The share of Cs replaced by Rb at which the lattice parameter a of CsPbBr3 (cubic perovskite) equals 5.9461 Å within 0.0010 Å is sought. Calculations are carried out with HSE06 in VASP 6.6.1. Runs are restricted to the settings 0, 25, 50, 75 and 100 %.

The first run is made at 25 % and gives 5.9561 Å. Because a single run gives no indication of how the setting should be changed to lower the value, a second run is performed at 75 %. The result is 5.9460 Å. The target is thereby met within the tolerance, so no further runs are made. An exact value of 5.9461 Å is expected at roughly 74.5 %, as estimated by interpolation between runs.